Which of these 8 crystals of two elements reaches an effective hole mass of 1.34 mₑ? A miss of up to 0.08 mₑ is allowed. We compute the effective hole mass of one candidate after another, using r2SCAN+D3(BJ) in GPAW. The structures were relaxed beforehand with r2SCAN. Earlier calculations give the minimum direct gap of each candidate. They are listed below.

| candidate | minimum direct gap (eV) |
|---|---|
| Li2S (Pn-3m) | 3.63 |
| BiCl3 (P6_3/m) | 3.63 |
| Ag2S (Pn-3m) | 1.92 |
| Cs2S3 (Cmc2_1) | 1.71 |
| K3Sb (Fm-3m) | 1.33 |
| Cu2S (Pn-3m) | 1.66 |
| K3Bi (Fm-3m) | 0.75 |
| Li2S3 (Cmc2_1) | 2.31 |

For crystals of two elements, earlier results link minimum direct gap and effective hole mass. Where the minimum direct gap is larger, the effective hole mass is mostly larger too. That steers the search.

The first candidate is Li2S. Its effective hole mass comes out at 2.59 mₑ.

The result is above the target. We move to Li2S3, with a smaller minimum direct gap of 2.31 eV. Its result is 1.33 mₑ.

That matches 1.34 mₑ. The search ends after two runs.